The goal is a density of 5.56 g/cm³, with a tolerance of 0.30 g/cm³. We go through 12 crystals of space group I4/mmm one at a time and calculate the density with PET-MAD-S 1.6 in UPET. We already know the mean atomic mass of each candidate. The values follow.

| candidate | mean atomic mass (u) |
|---|---|
| BaS2 | 67.15 |
| Na2PdH2 | 30.88 |
| V4Ag5 | 82.57 |
| Cr2Tl | 102.79 |
| TiTa2N3 | 75.30 |
| Ga2BC2 | 34.86 |
| Cs2SnPbBr2Cl4 | 89.33 |
| TlCu2Te2 | 117.33 |
| Ba3Zr2S7 | 68.24 |
| Na3Cu2F5 | 29.11 |
| Ti2Ta3C5 | 69.86 |
| Hf2Cu | 140.18 |

The search draws on earlier results for crystals of space group I4/mmm, which show that a higher mean atomic mass mostly comes with a higher density.

The first candidate is Cr2Tl, with a density of 11.12 g/cm³. This is too high, so the next candidate has a lower mean atomic mass: Ga2BC2, at 34.86 u. It gives 5.37 g/cm³. This crystal is the one the search looks for, so the search ends here.